# Screening of crystals of space group R3m for a chosen maximum zone-centre phonon frequency without LO shift

The task was to identify, among 10 crystals of space group R3m, a crystal with a maximum zone-centre phonon frequency without LO shift of 179 cm⁻¹ ± 20 cm⁻¹. I calculated candidates one by one using PET-MAD-S 1.6 in UPET 0.3.1. The bulk modulus of each candidate is known from earlier calculations and is listed below.

| candidate | bulk modulus (GPa) |
|---|---|
| Mg2ZnHgTe4 | 38.5 |
| ScTiCN | 220.2 |
| NaAgBrCl | 34.5 |
| ZrMoSiC | 187.8 |
| Zn5Cd2Te7 | 43.8 |
| Al5SbAs3P | 65.4 |
| Ga4SbAs4N | 66.6 |
| NbAlC | 161.2 |
| Si5Sn3 | 64.1 |
| Al7Sb5As2 | 54.6 |

I guide the choice by a trend seen in earlier results for crystals of space group R3m: those with a higher bulk modulus mostly have a higher maximum zone-centre phonon frequency without LO shift.

Starting candidate: Zn5Cd2Te7, result 201 cm⁻¹. The result is above the target. Next came NaAgBrCl, with a lower bulk modulus of 34.5 GPa, which gave 176 cm⁻¹. With this result inside the tolerance, I have found the crystal, after two runs.